**Setting the density of InGaZnO4 (R3m) by varying the strain along [0001] under uniaxial stress**

At which strain along [0001] under uniaxial stress does the density of InGaZnO4 (R3m) reach 6.149 g/cm³, within 0.006 g/cm³? Calculations with CHGNet 0.3.0 in the chgnet package answer this. Runs can only be done at -3, -1.5, 0, +1.5 and +3 %. Nothing in between is available.

A first run at 0 % gives a value of 6.118 g/cm³.

The value so far is too low. Since stretching a crystal usually lowers its density, the next run moves to −1.5 %, which gives 6.148 g/cm³. This meets the tolerance, which ends the search after two runs.